The search covers 13 crystals that contain potassium. Target: a minimum direct gap of 3.45 eV, tolerance 0.20 eV. Each candidate is calculated separately with HSE06@PBE in GPAW 26.7.0. Structural relaxation was done separately, with PBEsol, prior to these calculations. For guidance, the already known mean atomic mass of the candidates is tabulated below.

```
candidate         mean atomic mass (u)
K2SnCl6 (P4/mnc)                  45.5
KSnAs (P6_3mc)                    77.6
K4AgAuSbAs (Cm)                   82.2
KClO3 (P2_1/m)                    24.5
K2TeO3 (P-3)                      42.3
KY3TeSeS3 (P-6)                   67.6
KI (rock salt)                    83.0
K4Ag2BiAs (Amm2)                  82.0
K2PdCl4 (P4/mmm)                  46.6
K3As (Fm-3m)                      48.1
K2PtF6 (P-3m1)                    43.0
KLaSn2O6 (I-42m)                  51.1
K4CdBi2 (R-3m)                    98.1
```

Guide for crystals that contain potassium: a higher mean atomic mass mostly means a smaller minimum direct gap, according to earlier results.

Starting with K2TeO3, the calculated minimum direct gap is 4.99 eV.

The result is above the target, so the next candidate has a higher mean atomic mass: KY3TeSeS3, at 67.6 u. It gives 1.83 eV.

Joining the last two results by a straight line gives a mean atomic mass of roughly 54.6 u for the target. The closest candidate left is KLaSn2O6, with 51.1 u. It gives 3.37 eV.

The target of 3.45 eV is met by this crystal, and the search stops here.